Exercise: choosing among films that contain oxygen by electron affinity

Task: search 14 films that contain oxygen for an electron affinity of 2.2 eV within 0.1 eV, running HSE06@PBE in GPAW for one candidate at a time. A separate method, PBEsol, was used to relax the structures first.

Below, band gap for each candidate, taken from earlier calculations.

| candidate | crystal structure | film | band gap (eV) |
|---|---|---|---|
| Ba2CaB2O6(100) | C2/m | 12.6 Å | 4.49 |
| Zn3CdO4(11-20) | P3m1 | 6.6 Å | 2.66 |
| SrMoSnO6(11-20) | P312 | 8.0 Å | 3.37 |
| Li3Al2GaO6(010) | C2/m | 8.5 Å | 5.06 |
| YTaO4(100) | P2_1 | 15.3 Å | 4.79 |
| Al2O3(0001) | – | 11 Å, Al at the surface | 6.57 |
| CsSbO2(001) | C2/c | 7.1 Å | 3.57 |
| SiO2(100) | I4_1/amd | 5.3 Å | 5.94 |
| LaBiSe2O(100) | P4/nmm | 8.2 Å | 1.52 |
| ZnO(001) | rock salt | 6.4 Å | 2.47 |
| ZrSi3O8(100) | Cmmm | 9.1 Å | 3.92 |
| BiPO4(001) | Cmcm | 3.6 Å | 4.53 |
| Mg2CdO3(010) | Immm | 4.4 Å | 3.23 |
| PbSO3(010) | P2_1/m | 8.0 Å | 3.72 |

For films that contain oxygen, earlier results show that those with a larger band gap mostly have a smaller electron affinity, so the choice follows band gap.

1. We start with ZrSi3O8(100): 4.2 eV.
2. To bring the value down, we choose a larger band gap. SiO2(100) has 5.94 eV and gives 2.3 eV.

This is the one looked for. It agrees with 2.2 eV within the tolerance.